Below, the biaxial strain in the (001) plane is varied for MnCuAs (Pmm2) until its volume per atom lies within 0.010 Å³ of 14.421 Å³. The calculations were done in SevenNet with SevenNet-l3i5. Results can be looked up for the settings -0.5, 0, +0.5 and +1 %, but not for any intermediate setting.

We start at 0 %, which gives 14.335 Å³. Given that the value is too low and that stretching a crystal usually gives it more volume, the appropriate next setting is +1 %. It yields 14.511 Å³. A linear estimate from the last two runs puts the target near +0.49 %. We use the closest available setting, +0.5 %, and get 14.421 Å³. The target is reached at +0.5 %, where the value is 14.421 Å³. That took three runs altogether.